To find the biaxial strain in the (001) plane at which Hf2CN (C2) has a volume per atom of 12.16 Å³ (within 0.02 Å³), calculations were run with PET-OMAD-S using UPET. The settings covered by the runs are 0, +0.75, +1.5 and +2.25 %. No other settings can be checked with this data.

Starting at 0 %, the calculation gives 11.81 Å³. Because stretching a crystal usually gives it more volume, a value that is too low tells us which side to search next. The next setting is +0.75 %, with a result of 11.93 Å³. A straight line through the last two runs reaches the target at about +2.19 %. The nearest available setting is +2.25 %, which gives 12.16 Å³. This meets the target of 12.16 Å³ within the tolerance. The search took three runs in total.